Calculations with PBEsol in Quantum ESPRESSO 7.5 are used to find the biaxial strain in the (001) plane for which TiO2 (I4_1/amd) attains an in-plane stress of 2.0 GPa, to within 0.4 GPa. The settings considered here are restricted to -1.5, -0.75, +0.75 and +1.5 %.

At +1.5 %, a value of 4.4 GPa is obtained. It is known that more stretching needs more tensile stress. With the current value too high, the calculation was therefore repeated at −0.75 %, which yielded −2.1 GPa. From a straight line through the two most recent results, the target is expected at about +0.67 %. The run is made at +0.75 %, the nearest available setting, and gives 2.2 GPa. The target is thus reached within the tolerance, and the search was completed after three runs.